Calculations with r2SCAN in VASP are used to find the pressure that brings the density of BaCaW2O8 (I-4) to 6.19 g/cm³ within 0.05 g/cm³. Only the following settings can be evaluated: 0, 5, 10 and 15 GPa.

A first calculation at 15 GPa yields 7.22 g/cm³. With the result too high, the next setting is chosen on the side indicated by physics: pressure raises the density. The run at 5 GPa returns 6.60 g/cm³. Drawing a straight line through the two most recent results gives an estimate of about -1.6 GPa. At 0 GPa, the nearest setting available, the value is 6.21 g/cm³. The result agrees with the target of 6.19 g/cm³ within the tolerance, so no further runs are needed.